The task is to find, among 12 crystals that contain tantalum, a crystal with a density of states near the Fermi level of 0.28 states/eV per atom, within 0.03 states/eV per atom. We calculate the density of states near the Fermi level for one candidate after another, with PBEsol in VASP 6.6.1. For reference, we list the mean nearest-neighbour distance of each candidate. These values come from earlier calculations.

| candidate | structure | mean nearest-neighbour distance (Å) |
|---|---|---|
| Ta3W3C2N | P3 | 2.11 |
| Ta2W | I4/mmm | 2.77 |
| Li3Ta | Cu3Au type | 2.83 |
| TaSiGe2 | P-4m2 | 2.44 |
| Ti4TaC2N3 | R3m | 2.13 |
| NaLaTa2O6 | Fm-3m | 2.16 |
| TiTaCN | P4/mmm | 2.17 |
| Ta2Cu3 | P4/nmm | 2.58 |
| Ta6PtRh | P4/mmm | 2.76 |
| TaMoN | P3m1 | 2.12 |
| TaSi3Ge3C | P3m1 | 2.22 |
| Ta2NbN3 | P-6m2 | 2.21 |

Among crystals that contain tantalum, a larger mean nearest-neighbour distance has mostly gone together with a higher density of states near the Fermi level in earlier results. This helps us decide which candidate to try next. We begin with Ta2NbN3, which gives 0.07 states/eV per atom. This is too low, so we turn to a crystal with a larger mean nearest-neighbour distance: TaSiGe2, whose mean nearest-neighbour distance is 2.44 Å. It gives 0.75 states/eV per atom. The last two results give a linear estimate. The target should lie at a mean nearest-neighbour distance of about 2.28 Å. Among those left, TaSi3Ge3C is closest at 2.22 Å. It yields 0.29 states/eV per atom. With this, the target of 0.28 states/eV per atom is met, and the search among the crystals ends.